This entry records a search for the biaxial strain in the (001) plane at which Sc3AlN4 (I4/mmm) has a mean nearest-neighbour distance of 2.138 Å, to within 0.001 Å. All runs use PBEsol in Quantum ESPRESSO. The accessible settings are limited to -1, -0.5, 0, +0.5 and +1 %, and the answer is therefore confined to these values.

At 0 %, the result was 2.146 Å. The value exceeds the target, and one run alone does not indicate the direction. A second run at -0.5 % gave 2.151 Å. The last two results, joined by a straight line, indicate roughly +0.80 %. At +1 %, the closest setting, the result was 2.137 Å. This result falls within the accepted tolerance around the target of 2.138 Å. No further setting was tested.